### Searching crystals that contain indium for a target band gap

Which of 14 crystals that contain indium has a band gap of 1.29 eV, within 0.07 eV? We calculate the band gap with PBEsol in VASP, one candidate after another.

Each candidate comes with a known mean atomic mass, collected in the table below.

```
candidate            mean atomic mass (u)
Ga2In2Te3Se (Fmm2)                 103.86
LuInCuAu (F-43m)                   137.58
InAg7AuBi (Pm)                     127.59
GaIn4BN6 (Cm)                       51.99
YSc2InN4 (Pmmm)                     43.71
In2Co3P2 (R-3m)                     66.91
AlGaInP3 (Pc)                       50.74
In3Co3Ni2Pd4 (P3m1)                 88.69
AlInAg2Se4 (I-4)                    84.18
Be2InCuS4 (I-42m)                   40.58
YAlInN3 (P2_1)                      45.45
AlGa2InAsP3 (Cm)                    56.14
Al6GaInAs8 (P1)                     59.11
TbZn2In (Heusler)                  101.13
```

The choice follows a trend from earlier results for crystals that contain indium: where the mean atomic mass is higher, the band gap is mostly smaller.

We calculate LuInCuAu first and obtain 0.00 eV.

The result is too low. A lower mean atomic mass points to AlInAg2Se4, with 84.18 u, and the calculation gives 0.45 eV.

We continue with YAlInN3, whose mean atomic mass is lower at 45.45 u, because the last result is too low. This yields 2.00 eV.

Drawing a straight line through the two latest results, we expect the target at a mean atomic mass of about 63.19 u. We take In2Co3P2, at 66.91 u the closest left, and obtain 0.00 eV.

A straight line through the last two results crosses the target at a mean atomic mass near 53.07 u. We therefore calculate GaIn4BN6, whose mean atomic mass of 51.99 u is closest, and get 0.62 eV.

This is too low, so we turn to a crystal with a lower mean atomic mass: AlGaInP3, with 50.74 u, which gives 1.29 eV.

The result matches the target within the tolerance, which identifies this crystal as the one sought.